Screening crystals that contain hafnium for a given electronic permittivity

The aim here is to find, among 10 crystals that contain hafnium, one with an electronic permittivity of 4.077 to within 0.100. Each candidate is calculated in turn using r2SCAN in the unnamed plane-wave code. Each candidate's band gap has been calculated before, and the values are gathered here.

| candidate | structure | band gap (eV) |
|---|---|---|
| Ba2HfTiO6 | Fm-3m | 2.9 |
| Hf3GeO8 | P-43m | 4.9 |
| HfTiO4 | Cm | 3.5 |
| MgHfF6 | R-3 | 8.4 |
| Sr2HfSnO6 | Fm-3m | 4.9 |
| ZrHfO4 | P-4m2 | 4.9 |
| HfSiO4 | F-43m | 5.3 |
| HfGe3O8 | P-42m | 2.5 |
| HfPtSi | half-Heusler | 1.5 |
| ZrHf3O8 | I-42m | 5.0 |

The choice is guided by earlier results for crystals that contain hafnium: those whose band gap is larger mostly have an electronic permittivity that is lower.

The first candidate is ZrHfO4, with an electronic permittivity of 4.902.

With the result above the target, we try ZrHf3O8, whose band gap of 5.0 eV is larger. Its result is 4.816.

Since the result is above the target, the next candidate should have a larger band gap. We pick HfSiO4 (F-43m) (5.3 eV), which gives 2.156.

Taken together, the results and the rule behind the search suggest that the wanted crystal has a band gap somewhere between 5.0 eV and 5.3 eV. Among the candidates not yet tried, there is none in that range, and so the search closes without a match. Of everything computed, ZrHf3O8's 4.816 came nearest.